For InBAs2 (R3m), the volume per atom depends on the share of B replaced by Al. Runs with LDA in SIESTA are used to find where it equals 23.29 Å³, within 0.20 Å³. Calculations can be run only at the settings 0, 33.3, 66.7 and 100 %.

A first calculation at 33.3 % gives 21.78 Å³.

The result lies below the target. A single run cannot reveal the trend, so the next run is at 66.7 %. The value there is 23.38 Å³.

The tolerance is satisfied. The search therefore ends.

Interpolation puts the setting for exactly 23.29 Å³ at about 64.8 %.